# Finding the share of Mg replaced by Sn that gives Mg2SiGeN4 (Pc) a chosen band gap

Using GLLB-SC in GPAW, we look for the share of Mg replaced by Sn that brings the band gap of Mg2SiGeN4 (Pc) to 3.08 eV, with a tolerance of 0.05 eV. The atomic positions and cell shapes were relaxed in advance, using PBE. The available settings are limited to 0, 25, 50, 75 and 100 %.

Our first try is at 75 %, which gives 1.98 eV. Too low so far. To see which way the value moves, we make a second run at 25 %, which gives 3.19 eV. Since the runs at 25 % and 75 % bracket the target, the next run is at 50 %, in between. The result is 2.93 eV. Between the neighbouring settings 25 % and 50 %, the results bracket the target of 3.08 eV, but neither lies within the tolerance. So no available setting works here. The nearest is 25 %, giving 3.19 eV, and a straight line between the two results suggests the target would be met at about 36 %.

Here is a summary of all the runs above, kept in the order in which they were carried out.

<table>
<tr><th>share replaced (%)</th><th>band gap (eV)</th></tr>
<tr><td>75</td><td>1.98</td></tr>
<tr><td>25</td><td>3.19</td></tr>
<tr><td>50</td><td>2.93</td></tr>
</table>